The goal here is to find, among 11 crystals of three elements, a crystal with a maximum zone-centre phonon frequency without LO shift of 210.83 cm⁻¹, within 20.00 cm⁻¹. Each candidate is calculated separately with PBEsol in VASP 6.6.1.

The table below lists the mean atomic mass of each candidate, which is already known.

```
candidate,structure,mean atomic mass (u)
SrHfO3,R-3c,62.82
HfTiAg,I4mm,111.41
CrMoN2,P-3m1,43.99
Sr6TiO8,Fm-3m,46.77
B4PN3,Amm2,14.53
TiZnN2,I-42d,35.32
Mg6Te5Se,Cmmm,71.90
LiNbO3,P4mm,29.57
Li2InNi,F-43m,46.85
VWSi4,C2/m,57.85
GeSn3S4,R3m,69.62
```

The choice of candidate is guided by earlier results for crystals of three elements, in which a higher mean atomic mass mostly came with a lower maximum zone-centre phonon frequency without LO shift.

The search starts with CrMoN2, which gives 650.09 cm⁻¹.

The value lies above the target. We therefore choose a crystal with a higher mean atomic mass, namely GeSn3S4 (69.62 u), which gives 214.08 cm⁻¹.

Since this is close enough to 210.83 cm⁻¹, we have found the crystal and stop here after two runs.